# Setting the mean nearest-neighbour distance of Ga4In4SbAs7 (Amm2) by varying the strain along [100] under uniaxial stress

We determine the strain along [100] under uniaxial stress at which Ga4In4SbAs7 (Amm2) has a mean nearest-neighbour distance of 2.525 Å. The tolerance is 0.001 Å. Calculations use PBEsol as implemented in VASP. Calculations are available only at -2.4, -1.6, -0.8 and 0 %.

Our first run uses 0 % and returns 2.528 Å. The current result is too high. It is known that stretching a crystal usually moves its atoms apart. This points to -1.6 %, which yields 2.521 Å. The last two runs define a straight line. This line meets the target at about -0.69 %. We use -0.8 %, the nearest available setting, and obtain 2.525 Å. The search is complete after three runs, as this result lies within the tolerance.